For MoSnO4 (Cmmm), we look for the biaxial strain in the (001) plane at which the density equals 6.23 g/cm³ to within 0.01 g/cm³. Each run uses PBE in VASP. Only the settings 0, +0.5, +1 and +1.5 % can be computed, and the search is restricted to them.

At 0 %, the first result is 6.31 g/cm³. The value so far is too high. Since stretching a crystal usually lowers its density, the next run moves to +0.5 %. It gives 6.27 g/cm³.

Drawing a straight line through the last two points gives about +1.00 %. The nearest setting we can use, +1 %, yields 6.23 g/cm³. That meets the target of 6.23 g/cm³ within the tolerance. The search ends after three runs.